This example shows how to search for the pressure that brings the maximum atomic spin moment of IrMoO4 (Cmmm) to 0.90 μB, within 0.01 μB. Each run is a PBE calculation in VASP. Only the following settings are available for the runs: 0, 5, 10, 15 and 20 GPa.

A first run at 0 GPa returns 0.98 μB. Our first run sat at one end of the range of settings, and the value it gave was too high. The only way forward is towards the other end, so we try 5 GPa next and obtain 0.94 μB.

A linear estimate from the last two runs points to about 10.0 GPa. The nearest setting we can use is 10 GPa, and it gives 0.92 μB. A straight line through the last two runs reaches the target at about 15.0 GPa. The nearest setting available is 15 GPa, which gives 0.90 μB. This is within the tolerance, so the search ends here.